### Finding the biaxial strain in the (010) plane that gives W2MoSi6 (C222) the wanted mean nearest-neighbour distance

Problem: at which biaxial strain in the (010) plane does the mean nearest-neighbour distance of W2MoSi6 (C222) reach 2.536 Å, to within 0.003 Å? We answer this with PET-OMAD-S calculations in UPET. Keep in mind that calculations are available only at -3, -2, -1 and 0 %, so the answer has to be one of these settings.

The calculation at 0 % comes out at 2.557 Å.

So far the result is too high. Recall that stretching a crystal usually moves its atoms apart. Following that, we try -2 % next and obtain 2.511 Å.

Fitting a straight line to the last two results suggests -0.9 %. Rounding to the nearest available setting, we run -1 % and get 2.534 Å.

The result lies within the tolerance, and we are done.